Search over pressure for a target density of MgZnF4 (I4_1/amd)

The task was to determine at which pressure MgZnF4 (I4_1/amd) has a density of 4.29 g/cm³ to within 0.01 g/cm³. I answered it with PET-OMat-S runs in UPET. I can only run calculations at the following settings: 0, 2.5, 5 and 7.5 GPa.

Starting point: 2.5 GPa, result 4.38 g/cm³. The last value was too high. Because pressure raises the density, I chose 0 GPa for the next run, and it gave 4.29 g/cm³. The result lies within the tolerance of the target, so no further runs are needed.